### Selection of crystals of space group P-6m2 by Fermi velocity

This entry searches 9 crystals of space group P-6m2 for a Fermi velocity of 6.7 ×10⁵ m/s, within 0.1 ×10⁵ m/s. Each candidate is calculated in turn with rSCAN in GPAW. r2SCAN was used for the preceding structure relaxation. Each candidate is listed below with its mean atomic mass, which is already known.

```
candidate,mean atomic mass (u)
BaAlGe,79
CuAu2Sn,144
CuPd2Sn,99
BaAlSn,94
ZnSiN2,30
TiMoGe2,72
BaAlSi,64
BaAlGa,78
BaAlPb,124
```

For crystals of space group P-6m2, the mean atomic mass and the Fermi velocity mostly rise together. Earlier results show this. The choice of the next candidate follows it.

1. First candidate: BaAlSn, with a Fermi velocity of 5.4 ×10⁵ m/s.
2. Too low. CuPd2Sn is chosen next for its higher mean atomic mass of 99 u. The result is 6.7 ×10⁵ m/s.

The crystal meets the target. No further candidates are needed.